The task is to find which of 13 crystals that contain potassium has a band gap of 0.402 eV, within 0.090 eV. Single-candidate runs with PBEsol in FLEUR are used. The crystal structures were relaxed beforehand with r2SCAN.

The following table gives the mean atomic mass, known beforehand, for every candidate.

| candidate | structure | mean atomic mass (u) |
|---|---|---|
| KYS2 | R-3m | 48.03 |
| K2Pb3P | R-3m | 121.79 |
| K2O | antifluorite | 31.40 |
| KP2 | cubic Laves | 33.68 |
| KBaTiNbO6 | F-43m | 41.32 |
| KNbO3 | cubic perovskite | 36.00 |
| KGeI3 | cubic perovskite | 98.49 |
| KMgF3 | cubic perovskite | 24.08 |
| Cs3KAu4 | Im-3m | 153.21 |
| K2PtCl4 | P4/mmm | 59.30 |
| KPb3 | R-3m | 165.17 |
| KMgBiH6 | P3m1 | 30.94 |
| KIn6Au4 | P-6m2 | 137.81 |

The selection uses a trend seen in earlier results for crystals that contain potassium: a higher mean atomic mass mostly comes with a smaller band gap. Run 1: KMgBiH6, band gap 2.256 eV. Too high. Moving to a higher mean atomic mass, KGeI3 (98.49 u) is calculated next and gives 0.411 eV. This meets the target within the tolerance, and the search among the crystals ends here.